### Locating a target mean nearest-neighbour distance among crystals that contain bismuth

A mean nearest-neighbour distance of 2.71 Å, within 0.04 Å, is sought among 10 crystals that contain bismuth, calculating the candidates one by one with PBE in the unnamed code.

The table gives the known mean atomic mass of each candidate.

```
candidate             mean atomic mass (u)
Ba3Ca3AlBiO2 (P-4m2)                    80
Ca2NbBiO6 (Amm2)                        48
BiPO5 (Cc)                              46
AlGaBi2 (Cm)                           129
AlInBiP (R3m)                           95
GeSnBi2Sb2Te8 (P2)                     134
BiAs (C2/m)                            142
KTi2BiO6 (Fm-3m)                        44
Cs4NbBiBr12 (R-3m)                     100
Cs4NbBiBr4Cl8 (C2/m)                    80
```

In crystals that contain bismuth, as earlier results show, the mean nearest-neighbour distance mostly rises with the mean atomic mass, being larger where the mean atomic mass is higher, and the choice follows this.

Starting with AlGaBi2, the result is 2.79 Å.

Too high. Moving to a lower mean atomic mass, the next candidate is Cs4NbBiBr12 (100 u), which gives 2.93 Å.

Against expectation from the mean atomic mass, the result for Cs4NbBiBr12 lies further from the target. Further candidates follow. Since the result lies above the target, the next candidate should have a lower mean atomic mass. The choice is Ba3Ca3AlBiO2 (80 u), giving 2.74 Å.

This is the crystal in question, and no further candidates need be examined.